### Finding the biaxial strain in the (0001) plane that gives La2SO2 (P-3m1) a chosen maximum zone-centre phonon frequency without LO shift

The question here is at which biaxial strain in the (0001) plane the maximum zone-centre phonon frequency without LO shift of La2SO2 (P-3m1) reaches 384 cm⁻¹, to within 1 cm⁻¹. We answer it with MACE-MPA-0 calculations in MACE. The set of possible runs is fixed: -0.75, 0, +0.75 and +1.5 %.

At -0.75 %, the first value obtained is 370 cm⁻¹. The first run used the setting at one end of the range, and its value came out too low. That leaves only the settings on one side, so 0 % is tried next. It gives 374 cm⁻¹. Drawing a straight line through the last two results puts the target at roughly +1.88 %. We therefore run at +1.5 %, the closest setting available, and get 383 cm⁻¹. That is within the tolerance, and the search is complete.

The runs mentioned on this page are tabulated below in the sequence they were done.

```
strain (%),"max. phonon at Γ, no LO shift (cm⁻¹)"
-0.75,370
0,374
1.5,383
```